# On the biaxial strain in the (001) plane required for a given mean nearest-neighbour distance of Ti3Al2Cu2 (I4mm)

For Ti3Al2Cu2 (I4mm), the biaxial strain in the (001) plane is sought at which the mean nearest-neighbour distance comes to 2.6359 Å, within 0.0004 Å. Each run is a calculation with MACE-MPA-0 in MACE. The set of settings at which calculations were possible is limited to -4.5, -3, -1.5 and 0 %.

The first calculation, at 0 %, gives 2.6418 Å. Given that the present result is too high, and given that stretching a crystal usually moves its atoms apart, the appropriate next setting is -1.5 %. It gives 2.6361 Å. The result is therefore within the tolerance, and the search concludes.